Here I determine the biaxial strain in the (11-20) plane at which Ti3Co7Mo3 (R3m) reaches a volume per atom of 12.296 Å³, within 0.020 Å³, by calculation with PBEsol in the unnamed plane-wave code. Only the following settings can be computed: -1.5, -0.75, 0, +0.75 and +1.5 %.

A first run at -1.5 % yields 12.052 Å³.

So far the value is too low. From physics, stretching a crystal usually gives it more volume. I therefore continue with 0 %, and the result is 12.286 Å³. With this I have met the target of 12.296 Å³ after two runs.